Finding a crystal with a chosen volume per atom among crystals that contain phosphorus

Here 14 crystals that contain phosphorus are checked one at a time for a volume per atom of 11.74 Å³, to within 0.50 Å³, using MACE-MPA-0 in MACE.

The mean atomic mass of every candidate is already known and listed below.

```
candidate          mean atomic mass (u)
In4P3Cl3 (Cm)                     65.86
Al4BiSbP2 (Pmm2)                  62.58
Li4Cu4As3P (Amm2)                 44.81
In4P3N (P-43m)                    70.78
Al2Ga2As3P (Pm)                   56.14
Al4SbAs2P (I-4)                   51.31
CoPtAsP (Pmm2)                    89.98
AlBPN (P3m1)                      20.69
Al3InAsP3 (Amm2)                  45.45
Li5VP2O9 (I4/mcm)                 17.15
Al3PN2 (Cmc2_1)                   23.32
TaNb3P4 (Cm)                      72.95
Cu4GeP10 (R3m)                    42.44
Al2GaP3 (Cmc2_1)                  36.10
```

In earlier results for crystals that contain phosphorus, the volume per atom was mostly larger where the mean atomic mass was higher. This helps decide which candidate to try.

1. The first candidate is CoPtAsP. Its volume per atom comes out at 15.08 Å³.
2. The result is too high. We move to TaNb3P4, whose mean atomic mass is lower at 72.95 u, and get 15.52 Å³.
3. The rule of thumb fails for TaNb3P4, whose result moved away from the target. The mean atomic mass is clearly not the whole story. Since the result is too high, we turn to Al2Ga2As3P, which has a lower mean atomic mass (56.14 u). It gives 22.94 Å³.
4. The result for Al2Ga2As3P moved away from the target, against the rule of thumb. So the mean atomic mass is not all that counts. Since the result is too high, we turn to Li5VP2O9, which has a lower mean atomic mass (17.15 u). It gives 10.38 Å³.
5. By a linear estimate, the target needs a mean atomic mass of about 21.37 u. Among the remaining crystals, AlBPN is closest at 20.69 u. Its result is 11.74 Å³.

That matches 11.74 Å³ within the tolerance, so this is our crystal.